We wanted to find the biaxial strain in the (0001) plane at which the mean nearest-neighbour distance of LaCl3 (P6_3/m) came to 2.8298 Å, within 0.0040 Å, and answered this with PBEsol calculations in Quantum ESPRESSO. Calculations were limited to the settings -4.5, -3, -1.5 and 0 %.

At -1.5 %, the first calculation gave 2.8946 Å. At this stage the value was too high. It is known that stretching a crystal usually moves its atoms apart. The search therefore continued with -3 %, and the result was 2.8617 Å. From the last two runs, a linear estimate put the target at about -4.5 %. The nearest setting we could use was -4.5 %. It gave 2.8325 Å. This was within the tolerance of the target, and the search ended after three runs.